**Search over biaxial strain in the (110) plane for a target in-plane stress in Rb4VS4 (P-43m)**

Goal: find the biaxial strain in the (110) plane at which Rb4VS4 (P-43m) has an in-plane stress of -0.53 GPa within 0.05 GPa, using PBE calculations in VASP. Sampling is restricted to -2, -1, +1 and +2 %, with nothing in between.

Starting at -1 % yields -0.25 GPa. It is known that more stretching needs more tensile stress. With the current value too high, that points to -2 %, and the run there gives -0.53 GPa. The target of -0.53 GPa is met within the tolerance, and the search is complete after two runs.